**Matching a wanted minimum direct gap within crystals that contain barium**

The task is to find which of 14 crystals that contain barium reaches a minimum direct gap of 4.484 eV ±0.200 eV. Candidates are run one by one with PBE0@PBE in GPAW. All structures had been relaxed with PBEsol before these runs.

Known mean atomic mass of each candidate:

| candidate | structure | mean atomic mass (u) |
|---|---|---|
| Ba2TaAlO6 | Fm-3m | 57.9 |
| Ba2SbCl | R-3m | 108.0 |
| BaSO4 | F-43m | 38.9 |
| BaSn2PbO6 | Pmm2 | 67.8 |
| Ba4Zr3SnO12 | P4/mmm | 56.7 |
| BaSeO4 | F-43m | 46.7 |
| BaGa2O4 | Cc | 48.7 |
| Ba3B2P4 | P2_12_12_1 | 61.9 |
| Ba3ZrSn2O9 | P-3m1 | 59.0 |
| BaSi2PbO6 | Amm2 | 49.7 |
| BaTeO4 | F-43m | 54.8 |
| Ba2InSbSe5 | Cmc2_1 | 100.7 |
| BaF2 | fluorite | 58.4 |
| Ba2HfO4 | I4/mmm | 73.9 |

The choice uses a trend from earlier results for crystals that contain barium: where the mean atomic mass is higher, the minimum direct gap is mostly smaller. I started with Ba3B2P4. Its minimum direct gap comes out as 2.903 eV. Too low. A lower mean atomic mass should help, so the next candidate is BaSeO4, with a mean atomic mass of 46.7 u. It gives 6.120 eV. A linear estimate from the last two points gives a mean atomic mass of about 54.4 u. BaTeO4 (54.8 u) is nearest and gives 4.552 eV. So this one matches 4.484 eV, and the search ends here.